The aim is to find the biaxial strain in the (001) plane at which HfTi3O8 (C2/m) has a density of 5.70 g/cm³ to within 0.01 g/cm³. Each run is a PBEsol calculation in CP2K 2026.2. No settings other than 0, +1.2, +2.4 and +3.6 % can be run.

Starting from 0 % gives 5.74 g/cm³. The search moves to +2.4 %, because the value is too high and stretching a crystal usually lowers its density. The result there is 5.64 g/cm³. The last two runs, joined by a straight line, point to about +1.0 %. At +1.2 %, the nearest setting available, the result is 5.69 g/cm³. That matches the target of 5.70 g/cm³ within the tolerance, and the search stops here.